## Tuning the lattice parameter b of In7Cu2Ag2Au (P2) through the pressure

The aim is to find the pressure at which the lattice parameter b of In7Cu2Ag2Au (P2) equals 9.37 Å to within 0.01 Å. I use PBEsol calculations carried out with VASP. Calculations were feasible at 0, 2, 4 and 6 GPa and at no other setting.

I begin at 0 GPa, where I find 9.51 Å. At this point my result was too high. It is known that pressure usually shortens the lattice parameters, so the next setting I chose was 4 GPa, and it yielded 9.37 Å. The result agrees with 9.37 Å within the tolerance, which concluded the search. In total I made two runs.